I went looking among 11 crystals that contain hafnium for one with a formation energy of −0.84 eV/atom (tolerance 0.08 eV/atom), running MACE with MACE-MPA-0 on one candidate after another. From earlier calculations, the mean nearest-neighbour distance of each candidate is already known:

```
candidate      structure  mean nearest-neighbour distance (Å)
SrHfO3              R-3c                               2.1832
Hf3CoPd2Ge3         Amm2                               2.5610
HfSnO4              Pmmn                               2.0531
ZrHf2NbPb4O12     I4/mmm                               2.2245
Hf2Ir             I4/mcm                               2.7992
Zr3HfSi4O4          I4mm                               2.2636
HfTiSi3Ge             C2                               2.6220
HfZnTl2S4           C2/m                               2.6348
HfSiN2O               Cm                               1.7741
ZrHfMoN3            I4mm                               2.2071
Hf5TiN6             C2/m                               2.2403
```

From what we already know about crystals that contain hafnium, a higher formation energy usually comes with a larger mean nearest-neighbour distance. That guided the next pick.

The first candidate was SrHfO3. Its formation energy is −3.55 eV/atom. As the last result was too low, the search moved to a larger mean nearest-neighbour distance and took Hf2Ir (2.7992 Å), giving −0.70 eV/atom. The result exceeded the target, and a candidate with a smaller mean nearest-neighbour distance was chosen, HfZnTl2S4 at 2.6348 Å. This gave −0.88 eV/atom. So this is the crystal I was looking for, and I stopped after three runs.